The aim is to find, among 11 crystals that contain indium, one with a shear modulus of 17 GPa, within 3 GPa. We calculate the shear modulus for one candidate at a time with PET-MAD-S 1.6 in UPET 0.3.1.

The formation energy of every candidate is already known from earlier calculations:

```
candidate             formation energy (eV/atom)
Y5InN6 (C2/m)                             -1.668
In3Ag7Au2 (Amm2)                           0.003
In6Sb5As (Cm)                             -0.252
InRh2Ge3 (Fmm2)                           -0.263
AlGa4InN6 (P3m1)                          -0.694
Al2Ga3InN6 (Cm)                           -0.865
In6AsP5 (P3m1)                            -0.374
In3Ag3PbSb (Pm)                            0.018
ScInN2 (Pna2_1)                           -1.022
In3Au8Pd4Bi (I4/mmm)                      -0.227
YSc2InN4 (I-4m2)                          -1.555
```

Earlier results for crystals that contain indium show that those with a higher formation energy mostly have a lower shear modulus. This helps decide which candidate to try next. We start with AlGa4InN6, which gives 98 GPa. That is too high, so next comes a crystal with a higher formation energy: In3Ag7Au2, at 0.003 eV/atom. It gives 19 GPa. That matches the target of 17 GPa, so the search ends here.